The hunt through crystals of space group I-42m that contain tellurium for a given elastic constant C33

The search covers 8 crystals of space group I-42m that contain tellurium, looking for one with an elastic constant C33 of 57 GPa, within 1 GPa. Each candidate is calculated separately with PET-OMAD-S in UPET. From earlier calculations, the formation energy of each candidate is already known:

```
candidate   formation energy (eV/atom)
K2HgSnTe4                      -0.5521
Mg2AlAuTe4                     -0.5063
In2HgTe4                       -0.2569
Rb2HgSnTe4                     -0.5558
Cs2HgSnTe4                     -0.5819
NaMg2AlTe4                     -0.7058
NbCu3Te4                        0.0036
CdAg2GeTe4                     -0.0953
```

Within crystals of space group I-42m that contain tellurium, earlier results link a higher formation energy to a higher elastic constant C33 in most cases. That link steers the choice.

We begin with Mg2AlAuTe4. Its elastic constant C33 comes out as 55 GPa.

Since the result is too low, the search turns to In2HgTe4, whose formation energy is higher at -0.2569 eV/atom. Its result is 39 GPa.

With In2HgTe4, the result drifts away from the target instead of toward it, so factors besides formation energy play a part. The search moves on. Since the result is too low, the search turns to NbCu3Te4, whose formation energy is higher at 0.0036 eV/atom. Its result is 72 GPa.

The last two results, taken along a straight line, suggest a formation energy of about -0.1148 eV/atom. Among the remaining candidates, CdAg2GeTe4 with -0.0953 eV/atom lies closest. Its result is 57 GPa.

This crystal meets the target, and the search stops here.